The task is to find the share of Zr replaced by Sn at which the band gap of Zr3GeO8 (I-42m) reaches 2.550 eV, within 0.100 eV. Calculations with PBEsol in GPAW 26.7.0 answer it. The search is limited to 0, 33.3, 66.7 and 100 %. Runs cannot be made at any other setting.

A first calculation at 0 % gives 4.080 eV. The first run used the setting at one end of the range. Its value was too high. Only settings on one side remain. The next run uses 33.3 %. It gives 2.532 eV. The target is met. The search ends here, after two runs.